The question addressed here is at which share of Pt replaced by Au the bulk modulus of Pt (fcc) reaches 217.84 GPa, within 6.00 GPa, and it is answered by EAM calculations in LAMMPS. Calculations are available only at 0, 12.5, 50, 75 and 100 %, so the answer can be given only in terms of these settings.

A first calculation at 100 % gives a value of 167.11 GPa. With the first run at one end of the range producing a value that was too low, only settings lying on one side were left to examine. Of these, 75 % came next, and the result was 183.30 GPa.

Drawing a straight line through the two most recent runs places the target at roughly 22 %, so the next run is made at the nearest available setting, 12.5 %, and gives 266.95 GPa. A linear estimate based on the last two runs puts the target near 49 %. Since the closest setting available is 50 %, the run is made there, with a result of 216.44 GPa. With this value inside the tolerance, the search is complete, having taken four runs in total.

The complete sequence of runs set out above is given in the table below, from the first calculation to the last.

| share replaced (%) | bulk modulus (GPa) |
|---|---|
| 100 | 167.11 |
| 75 | 183.30 |
| 12.5 | 266.95 |
| 50 | 216.44 |